# A crystal among crystals of two elements with the target transverse speed of sound

Here is how I searched 10 crystals of two elements for a transverse speed of sound of 5.397 km/s, to within 0.200 km/s. Each candidate was calculated separately with r2SCAN in the unnamed plane-wave code.

Earlier calculations give the volume per atom for each candidate, as follows:

| candidate | volume per atom (Å³) |
|---|---|
| SiSn5 (P-3m1) | 32.6 |
| ScS (NiAs type) | 18.0 |
| NbN (WC type) | 10.9 |
| MoO3 (P4/nmm) | 14.2 |
| SiO2 (rutile) | 7.8 |
| Ni8W (I4/mmm) | 10.9 |
| Nb5Se4 (I4/m) | 19.0 |
| Ag2F (CdI2 type) | 14.8 |
| SnC7 (P-43m) | 8.1 |
| TaGa3 (I4/mmm) | 15.6 |

I chose with one rule in mind: for crystals of two elements, earlier results show the volume per atom and the transverse speed of sound mostly move in opposite directions, so a larger volume per atom points to a lower transverse speed of sound. For MoO3, my first calculation, I got 4.165 km/s. As the last result was too low, the search moved to a smaller volume per atom and took SnC7 (8.1 Å³), giving 6.236 km/s. That was too high. I tried NbN next, with a volume per atom of 10.9 Å³, which is larger, and found 5.266 km/s. That makes this the crystal I was after, matching 5.397 km/s closely enough.